For ScAlGaN3 (I4mm), we search for the strain along [110] under uniaxial stress that gives a mean nearest-neighbour distance of 2.034 Å within 0.001 Å, calculating each setting with PBE in VASP. Keep in mind that calculations are available only at -3, -1.5, 0, +1.5 and +3 %, so the answer has to be one of these settings.

The first run, at 0 %, gives 2.043 Å. Too high. To learn which direction helps, we make a second run at −1.5 % and obtain 2.045 Å. Moving away from the target tells us to reverse. A run at +1.5 % yields 2.035 Å. That is within the tolerance, which ends the search after three runs.

To close, the table shows all runs in the order in which they were made.

```json
[
  {"strain (%)": 0, "mean nearest-neighbour distance (Å)": 2.043},
  {"strain (%)": -1.5, "mean nearest-neighbour distance (Å)": 2.045},
  {"strain (%)": 1.5, "mean nearest-neighbour distance (Å)": 2.035}
]
```